## Finding the pressure that gives InSbS4 (Cmmm) the wanted lattice parameter b

At what pressure does the lattice parameter b of InSbS4 (Cmmm) come to 8.3147 Å, within 0.0200 Å? This is settled by calculations with GPAW using PBEsol. Because runs can be performed only at 0, 2, 4, 6 and 8 GPa, the discussion that follows is confined to these settings.

The search begins at 0 GPa, where the result is 8.7472 Å. The result so far was too high, and since pressure usually shortens the lattice parameters, the next run used 4 GPa, which gave 8.4860 Å. A linear estimate based on the two latest runs gives roughly 6.6 GPa, and the calculation at the closest available setting, 6 GPa, returns 8.3910 Å. The last two results, joined by a straight line, point to a setting of about 7.6 GPa. The nearest one, 8 GPa, gives 8.3090 Å. With 8.3090 Å at 8 GPa, the target of 8.3147 Å is met after four runs.